The target was a minimum direct gap of 1.073 eV, within 0.200 eV, and the candidates were 12 crystals of space group P2_1/c. I calculated them one at a time with HSE06@PBE in GPAW. The structures were not relaxed in these runs, as that had already been done with r2SCAN. I already had the mean atomic mass for all candidates:

| candidate | mean atomic mass (u) |
|---|---|
| Ba2Bi2O5 | 85.8 |
| TaNO | 70.3 |
| SrBiO3 | 68.9 |
| ZrHfO4 | 55.6 |
| ZrO2 | 41.1 |
| IrAs2 | 114.0 |
| PbSe2O5 | 55.6 |
| HfSnO4 | 60.2 |
| KSb | 80.4 |
| RbBSe3 | 66.6 |
| GeTe2O6 | 47.1 |
| Sb2O5 | 46.2 |

For crystals of space group P2_1/c, a higher mean atomic mass had mostly gone with a smaller minimum direct gap in earlier results. I chose candidates with that in mind. My first pick was SrBiO3, with a result of 1.963 eV. Too high, so I moved to a higher mean atomic mass and tried KSb, whose mean atomic mass is 80.4 u. The result was 1.144 eV. With this crystal inside the tolerance, the search was complete after two runs.